# Picking one of the films with (100) faces by its ionisation energy

Using PBE in the unnamed plane-wave code, we calculate the ionisation energy of 12 films with (100) faces, one at a time, until we find one at 5.79 eV within 0.10 eV. From earlier calculations, we already know the band gap of each candidate. The table below lists these values.

```
candidate       crystal structure              film  band gap (eV)
Ge4Sn(100)                   C2/m  12.1 Å, H-capped           0.37
Al3AsN2(100)                 Imm2             9.9 Å           1.35
SrTiO3(100)                I4/mcm            11.1 Å           2.54
Mg2SnO4(100)                 Pbam            13.0 Å           1.70
Li2GeO3(100)               Cmc2_1             9.7 Å           3.66
AlGaO3(100)                  C2/m            11.9 Å           3.09
HfO2(100)                P4_2/nmc            14.4 Å           3.87
ScPO4(100)                    I-4            14.3 Å           2.74
ZrSO(100)                  P4/nmm             3.6 Å           2.05
Rb2SnO2(100)           P2_12_12_1            11.8 Å           1.94
ZnCd2Se2S(100)              I-4m2            10.5 Å           1.36
La4Se3N2(100)                Pnnm            10.8 Å           0.86
```

For films with (100) faces, earlier results point to a simple trend: the band gap and the ionisation energy tend to rise together, so a larger band gap mostly means a higher ionisation energy. That trend guides our choice.

The first candidate is Mg2SnO4(100), and its ionisation energy comes out at 6.49 eV. The result is above the target. We therefore move to a smaller band gap and try La4Se3N2(100) (0.86 eV), which gives 4.31 eV. Drawing a straight line through the last two results, we expect the target near a band gap of 1.43 eV. The closest remaining candidate is ZnCd2Se2S(100), at 1.36 eV, which gives 5.70 eV. This is the crystal we were looking for.